## Searching among crystals that contain sulfur for a given effective hole mass

We look for an effective hole mass of 0.157 mₑ, within 0.010 mₑ, among 9 crystals that contain sulfur. The candidates are calculated one after the other with PBEsol, run in VASP 6.6.1.

Before we begin, it helps to see what is known. Earlier calculations give the following band gaps for the candidates.

```
candidate   structure  band gap (eV)
CdZnS2          P-4m2            1.4
BaHfS3           Pnma            1.1
Zn5Te2S3           C2            1.5
Cd5HgSe3S3         Cm            0.4
Mg4CdSe4S        Imm2            2.0
Mg7SeS6          Imm2            2.8
Mg3BeSeS3         R3m            2.5
Zn6Se5S            Cm            1.3
Ge3SnS8            C2            2.1
```

We can make use of earlier results for crystals that contain sulfur. In those, the band gap and the effective hole mass mostly rise together, so a larger band gap points to a larger effective hole mass.

1. We begin with Zn5Te2S3. Its effective hole mass comes out as 0.301 mₑ.
2. Too high. To bring the value down, we move to a smaller band gap. The next candidate is BaHfS3 with 1.1 eV, and it gives 0.335 mₑ.
3. The rule of thumb fails for BaHfS3. Its result lies further from the target, so the band gap does not tell the whole story. We go on. We are above the target, so the next crystal should have a smaller band gap. Cd5HgSe3S3 fits, with 0.4 eV, and gives 0.159 mₑ.

That value is near enough to the target, and we stop here with this crystal.